We determine, with PBE+D3(BJ) in VASP, the biaxial strain in the (0001) plane at which WMo3Se2S6 (P3m1) attains a density of 6.27 g/cm³ to within 0.02 g/cm³. Calculations are available only at 0, +1, +2 and +3 %.

We begin at 0 % and obtain 6.36 g/cm³. The value is too high. Since stretching a crystal usually lowers its density, the next setting is +2 %, which gives 6.16 g/cm³.

Linear estimation puts the target at about +0.9 %. The nearest setting available is +1 %, giving 6.26 g/cm³. The result lies within tolerance, so the search stops after three runs.